Among 12 crystals of the Cu3Au type that contain lanthanum, one is sought whose bulk modulus lies within 1.0 GPa of 24.1 GPa. Each candidate is calculated in turn with PBEsol in Quantum ESPRESSO 7.5.

The formation energy of each candidate is known from earlier calculations and is listed below.

\begin{tabular}{lr}
\hline
candidate & formation energy (eV/atom) \\
\hline
La3Pb & -0.4212 \\
LaY3 & 0.0310 \\
SrLa3 & 0.1340 \\
LaPd3 & -0.7863 \\
LaPb3 & -0.4914 \\
LaTl3 & -0.4010 \\
La3Y & 0.0084 \\
LaIn3 & -0.5259 \\
La3Sc & 0.0279 \\
LaSc3 & 0.0878 \\
LaSn3 & -0.6504 \\
La3Al & -0.1975 \\
\hline
\end{tabular}

Within crystals of the Cu3Au type that contain lanthanum, the formation energy and the bulk modulus have so far tended to move in opposite directions, those with a higher formation energy mostly having a lower bulk modulus. This informs the selection.

1. First to be calculated is LaPd3, with 131.6 GPa.
2. Since the value lies above the target, SrLa3 is chosen for its higher formation energy of 0.1340 eV/atom. Its result is 23.5 GPa.

That identifies the crystal in question, and the search stops here.